This part of the work searches over biaxial strain in the (001) plane for Cu2ZnSnS4 (I-4) until its mean nearest-neighbour distance matches 2.3350 Å to within 0.0010 Å, using r2SCAN calculations in VASP 6.6.1. Runs are only possible at 0, +1, +2 and +3 %.

Starting from 0 %, we get 2.3221 Å.
Our current value is too low, and stretching a crystal usually moves its atoms apart. That tells us which side to search, so the next setting was +2 %, giving 2.3352 Å.
With that inside the tolerance, we can stop. The search used two runs altogether.